**Selecting, from crystals of four elements, a crystal of given transverse speed of sound**

Calculations with PET-OMat-S in UPET are used to find, among 9 crystals of four elements, a crystal with a transverse speed of sound of 3.510 km/s, within 0.060 km/s. The candidates are treated one at a time.

Previous calculations have established the mean nearest-neighbour distance of each candidate. The table below presents these values.

\begin{tabular}{lrr}
\hline
candidate & structure & mean nearest-neighbour distance (Å) \\
\hline
CoCu2SnS4 & C2 & 2.302 \\
Al2Ga2As3P & Fmm2 & 2.429 \\
CdPb4Te4Se & R3m & 3.163 \\
GaCuSiSe4 & Aem2 & 2.339 \\
Ga4BiSbAs2 & Pmm2 & 2.582 \\
FeNiPdPt & R3m & 2.559 \\
GaIn2B2P5 & R3m & 2.180 \\
Li2HfMoO6 & R3 & 1.959 \\
ScZnAsSe & R3m & 2.519 \\
\hline
\end{tabular}

For crystals of four elements, previous results suggest that the mean nearest-neighbour distance and the transverse speed of sound tend to move in opposite directions: those with a larger mean nearest-neighbour distance mostly have a lower transverse speed of sound. This serves as a guide in the present search.

The search begins with CdPb4Te4Se, for which the calculation gives 1.115 km/s. This value is too low, so a crystal with a smaller mean nearest-neighbour distance is considered next: Li2HfMoO6, whose mean nearest-neighbour distance is 1.959 Å. It gives 3.516 km/s. As this value is within the tolerance of the target, the search is concluded, and this crystal is the one sought.